Search over pressure for a chosen effective electron mass of La2BeSb2Te (P-6m2)

The effective electron mass of La2BeSb2Te (P-6m2) depends on the pressure. The aim is a value of 0.54 mₑ, within 0.01 mₑ. The runs use r2SCAN in VASP 6.6.1. Calculations are available only at 0, 1.5, 3 and 6 GPa.

A first calculation at 0 GPa yields 0.57 mₑ. A value that is too high came from the first run. That run used a setting at the end of the range. The remaining candidates all lie on one side. 1.5 GPa comes next. The result is 0.54 mₑ. The result matches the target of 0.54 mₑ within the tolerance. No further run is needed.